# Biaxial strain in the (0001) plane needed to reach a target volume per atom in In2SeS (P-6m2)

For In2SeS (P-6m2), the question is which biaxial strain in the (0001) plane gives a volume per atom of 26.844 Å³, within 0.050 Å³. Calculations with LDA, run in SIESTA, are used to answer it. Keep in mind that runs exist only for -1, 0, +1 and +2 %, so the answer must be one of these settings.

A first calculation at 0 % yields 26.534 Å³. The value so far is too low. Since stretching a crystal usually gives it more volume, the next setting to try is +1 %, which gives 26.865 Å³. This is close enough to 26.844 Å³ to stop, after two runs in total. Exactly 26.844 Å³ would lie at about +0.94 %, according to an interpolation between the runs.